Volume per atom of CuAg5Sn2 (Pm) as a function of biaxial strain in the (001) plane

For CuAg5Sn2 (Pm), the volume per atom depends on the biaxial strain in the (001) plane. This search finds the biaxial strain in the (001) plane that gives a volume per atom of 18.39 Å³, within 0.02 Å³. The calculations are done with r2SCAN in the unnamed code. Calculations are restricted to the settings 0, +0.8, +1.6 and +2.4 %.

A first calculation is made at +1.6 %. It returns 18.27 Å³.

The current value is too low. It is known that stretching a crystal usually gives it more volume. The search therefore moves to +2.4 %, which gives 18.38 Å³. The target of 18.39 Å³ is reached within the tolerance. The search stops after two runs.